Using PBEsol in VASP, I searched for the biaxial strain in the (001) plane at which Mg14SnSb (Amm2) has a density of 2.61 g/cm³, to within 0.01 g/cm³. The available runs cover -2.4, -1.2, 0, +1.2 and +2.4 % and nothing in between.

Starting at 0 %, I obtain 2.65 g/cm³. With the value too high, I used what is known from physics: stretching a crystal usually lowers its density. That pointed me to +1.2 %, and the run gave 2.61 g/cm³. That is within the tolerance, so I ended the search here after two runs.